Goal: a volume per atom of 10.5 Å³ ± 0.2 Å³ among 10 crystals that contain nitrogen. Candidates are calculated one by one (r2SCAN+D3(BJ), VASP 6.6.1). Candidates with their known mean atomic mass:

```
candidate     structure  mean atomic mass (u)
InB3N4             Imm2                    25
H4C9N2O            C2/m                    10
InBN2                R3                    38
AlInB6P4N4           Pm                    24
ScBN2                R3                    21
AlB7N8            P-6m2                    13
Te2H3C4NO           P-1                    31
In2AsN            P-4m2                    80
B2AsN                C2                    28
GaN         zinc blende                    42
```

The choice is guided by earlier results for crystals that contain nitrogen: a higher mean atomic mass mostly means a larger volume per atom.

In2AsN comes first and yields 21.1 Å³. Too high, hence H4C9N2O, with mean atomic mass 10 u, which is lower. It gives 9.5 Å³. A straight line through the last two results puts the target at a mean atomic mass of about 16 u. Nearest among those left is AlB7N8 (13 u), which gives 9.8 Å³. The result is too low. ScBN2, with the higher mean atomic mass of 21 u, follows and gives 11.7 Å³. No remaining candidate lies in the required mean atomic mass window of 13 u to 21 u, which follows from the results and the rule that guided the search. The search therefore stops here, after four runs. Closest was AlB7N8, at 9.8 Å³.